Calculations with r2SCAN in VASP locate the biaxial strain in the (001) plane at which the density of SrI2 (fluorite) comes to 4.47 g/cm³, accepting a deviation of 0.02 g/cm³. We compute this quantity only at -1.5, 0, +1.5 and +3 %.

Starting at 0 %, we obtain a value of 4.36 g/cm³.

With the current value too low, we turn to -1.5 %, because stretching a crystal usually lowers its density. This run yields 4.47 g/cm³. The result meets the tolerance, and no further runs are needed.